We want to find the pressure at which SeS2 (C2) attains a lattice parameter a of 6.5958 Å, to within 0.0300 Å. This is done with a series of calculations using PBE+D3(BJ) in the unnamed code. The settings available for the runs are limited to 0, 1, 2 and 4 GPa.

The search opens with a run at 1 GPa, and the result is 6.9242 Å.

The result up to this point is too high. It is known that pressure usually shortens the lattice parameters, so the setting has to be shifted accordingly, and with 4 GPa the calculation gives 6.5864 Å. That is within the tolerance around the target of 6.5958 Å, which brings the search to an end.